**The share of As replaced by Sb required for a chosen mean nearest-neighbour distance in ZnGaAsS (R3m)**

We wish to determine the share of As replaced by Sb for which ZnGaAsS (R3m) has a mean nearest-neighbour distance of 2.366 Å, allowing a tolerance of 0.003 Å. Each trial is a calculation with PBEsol, carried out in the unnamed code. The search is restricted to the settings at which runs can be performed, namely 0, 33.3, 66.7 and 100 %.

At 100 %, the initial run gives 2.424 Å. The first run was made at the extreme setting, and the value obtained is too high. Only settings on one side remain, so 66.7 % is taken next. It gives 2.405 Å. The change was in the right sense but too small. The next run is therefore made further on, at 33.3 %, and gives 2.384 Å. A straight line through the last two runs reaches the target at about 5 %. The nearest available setting is 0 %, which gives 2.368 Å. This agrees with the target within the tolerance, and the search concludes.